A target volume per atom among crystals of 5 elements

Which of 9 crystals of 5 elements has a volume per atom of 13.099 Å³, within 0.500 Å³? We calculated the volume per atom for one candidate at a time with PBEsol in the unnamed code. The mean atomic mass is already known for each candidate:

| candidate | structure | mean atomic mass (u) |
|---|---|---|
| Al3Ga2InAs2P4 | P1 | 51 |
| GaAg2BSeS3 | P1 | 59 |
| Sc4Al2GaInN8 | P2/m | 33 |
| ZrHf3WMoN6 | R3 | 83 |
| SrCaHfTiO6 | Pmm2 | 45 |
| Mg2FeNi4RhC2 | I4/mmm | 47 |
| Zn2AlGa2InO8 | C2/m | 39 |
| MgAg2GeSe2S2 | Fmm2 | 67 |
| AlGa3SbAsP2 | Amm2 | 62 |

Among earlier results for crystals of 5 elements, those with a higher mean atomic mass mostly have a larger volume per atom, which guides the choice here.

For MgAg2GeSe2S2, the first candidate, the volume per atom is 23.465 Å³.

The result is above the target, so we moved to Zn2AlGa2InO8, whose mean atomic mass is lower at 39 u. It gives 10.707 Å³.

A straight line through the last two results puts the target at a mean atomic mass of about 44 u. Of those left, SrCaHfTiO6 comes nearest (45 u), and it gives 12.897 Å³.

This meets the target of 13.099 Å³, so it is the crystal in question.